We look among 12 crystals that contain zirconium for one whose mean nearest-neighbour distance equals 2.8313 Å to within 0.0300 Å. Each candidate in turn receives a PBEsol calculation in SIESTA 5.4.2. Each candidate comes with a known mean atomic mass, listed here.

| candidate | mean atomic mass (u) |
|---|---|
| Ba2ZrHfSe6 (P-3m1) | 101.8 |
| Li2MgZrO4 (I-4m2) | 24.2 |
| ZrHfGa2P4F2 (Imm2) | 57.1 |
| Zr2HfTiSi4 (P2_1) | 65.1 |
| Zr2InC (P6_3/mmc) | 77.3 |
| CaZrPI (R3m) | 72.3 |
| Zr5CN4 (R-3m) | 52.4 |
| ZrSnS4 (Cmmm) | 56.4 |
| Ba2ZrTiO6 (P4mm) | 51.0 |
| ZrHf2SnO8 (Pm) | 57.9 |
| ZrTiN (Pmn2_1) | 51.0 |
| Zr3CN2 (P-3m1) | 52.3 |

Earlier calculations on crystals that contain zirconium reveal a trend: the crystals with a higher mean atomic mass mostly show a larger mean nearest-neighbour distance as well. The search follows this trend.

We take ZrHf2SnO8 first and obtain a mean nearest-neighbour distance of 2.0571 Å. The value lies below the target. We therefore choose Ba2ZrHfSe6, with a higher mean atomic mass of 101.8 u, and obtain 2.8360 Å. With this crystal the search reaches its goal. It takes two runs in all.